Searching crystals of three elements for a target effective electron mass

Using r2SCAN+rVV10 in the unnamed plane-wave code, the effective electron mass is calculated candidate by candidate until one of the 13 crystals of three elements comes within 0.1 mₑ of 2.0 mₑ. From earlier calculations, the candidates have the following values of the band gap.

```
candidate  structure  band gap (eV)
SnPS3             Pc           2.14
LiAlS2         I-42d           3.93
In4Se3S          R3m           0.83
GaInSe2       P6_3mc           0.92
Ga3InSe4        P3m1           1.13
ZrZnO3           R-3           4.46
Al2AsP          P3m1           1.63
SnSeO4          Pnma           3.35
Ti3Pb2O8        C2/m           1.89
MgBe3O4        I-42m           6.68
Nb6PbO16        Amm2           2.08
MgSc2Se4        R-3m           1.73
Cs2Pb2O3        R-3m           1.48
```

For crystals of three elements, earlier results suggest that the effective electron mass is mostly larger where the band gap is larger. Candidates are chosen with this in mind.

The first candidate is SnPS3, and its effective electron mass comes out as 0.7 mₑ.

Too low. The search turns to ZrZnO3, whose band gap of 4.46 eV is larger, and finds 2.0 mₑ.

Here the search is complete. This is the crystal that matches 2.0 mₑ.